To find the pressure at which the Poisson's ratio of TiAl (P4/mmm) comes to 0.260 (within 0.001), I did a series of PBEsol calculations with VASP. Keep in mind that the calculations can only be done at 0, 2, 4, 6 and 8 GPa.

The run at 6 GPa came first, with 0.273.

Since the value was too high and a single run gives no direction, I tried 4 GPa next and got 0.267.

Drawing a straight line through the last two results puts the target near 1.7 GPa, so I went to the closest setting, 2 GPa, and got 0.260.

This lands close enough to the target of 0.260, and the search ended after three runs.